## Crystals of two elements with a chosen band gap

This entry searches 9 crystals of two elements for one with a band gap of 6.226 eV, within 0.200 eV. Each candidate is calculated in turn with PBE0 in VASP. Each crystal structure had first been relaxed with PBEsol, and these calculations build on that. Below is the mean atomic mass of each candidate, known beforehand.

| candidate | structure | mean atomic mass (u) |
|---|---|---|
| TiO2 | P3_221 | 26.62 |
| TiO2 | I4_1/amd | 26.62 |
| ScN | P6_3/mmc | 29.48 |
| CoGe | P2_13 | 65.78 |
| ZrO2 | P4_2/mnm | 41.07 |
| Al2O3 | P-3m1 | 20.39 |
| TiO2 | P3_121 | 26.62 |
| Si3N4 | I-43d | 20.04 |
| BP | wurtzite | 20.89 |

For crystals of two elements, earlier results point to a simple pattern: the mean atomic mass and the band gap tend to move in opposite directions. A higher mean atomic mass mostly means a smaller band gap, and the choice follows from that. First up is ScN, with a result of 2.151 eV. To bring the value up, a crystal with a lower mean atomic mass is needed. Si3N4, with a mean atomic mass of 20.04 u, gives 6.281 eV. The result falls within the tolerance, so this crystal is the answer and no more candidates need checking.